### Searching crystals of space group R-3m for one with a wanted formation energy

Finding which of the 14 crystals of space group R-3m has a formation energy of -1.0098 eV/atom, within 0.0700 eV/atom, meant calculating the candidates one after the other, which I did with TPSS in VASP 6.6.1. From earlier calculations, the mean nearest-neighbour distance of each candidate is already known, as the table below shows.

```
candidate	mean nearest-neighbour distance (Å)
ScGaN2	2.180
YSc2InN4	2.304
AlPt	2.637
AgPt	2.799
CuPF4	1.889
ScInN2	2.282
ScAlN2	2.124
CeHf	3.207
YScN2	2.334
Y4Ti3SnO14	2.040
Cd2SeS	2.782
CdPbTe2	3.114
Ni2SeS	2.376
CdPbS2	2.817
```

In earlier results for crystals of space group R-3m, the ones with a larger mean nearest-neighbour distance mostly have a higher formation energy too, so I picked candidates with that in mind.

To begin with I took AgPt, which gave -0.0573 eV/atom. This was too high, which called for a smaller mean nearest-neighbour distance. I chose Ni2SeS at 2.376 Å, and the result was -0.1507 eV/atom. Since the result was above the target, I moved to Y4Ti3SnO14, with a smaller mean nearest-neighbour distance of 2.040 Å, and got -3.2291 eV/atom. From a straight line through the last two results I estimated a mean nearest-neighbour distance of about 2.282 Å, and ScInN2, at 2.282 Å, was the closest one still untried. Its result was -0.8704 eV/atom. To bring the value down, the next candidate needed a smaller mean nearest-neighbour distance, so I took ScGaN2 (2.180 Å), which gave -1.0264 eV/atom. That matches -1.0098 eV/atom, so this crystal is the one the search was after.